**Finding the share of Mg replaced by Ni that gives MgTe (NiAs type) a target mean nearest-neighbour distance**

The question is at which share of Mg replaced by Ni the mean nearest-neighbour distance of MgTe (NiAs type) reaches 2.611 Å, within 0.010 Å. I answered it with PBEsol calculations in the unnamed code. You can't pick an arbitrary value here. Runs are possible only at 0, 66.7, 83.3 and 100 %.

At 0 % the result is 2.954 Å. Too high on the first try, and that try was already at one end of the range. So the remaining candidates all lie on one side, and the next run uses 66.7 %, giving 2.687 Å. Fitting a straight line to the last two runs suggests 86 %. The closest setting on offer is 83.3 %, and the result is 2.637 Å. We moved toward the target but didn't reach it, so I continued to 100 %, which gives 2.611 Å. That meets the target within the tolerance, and the search ends here.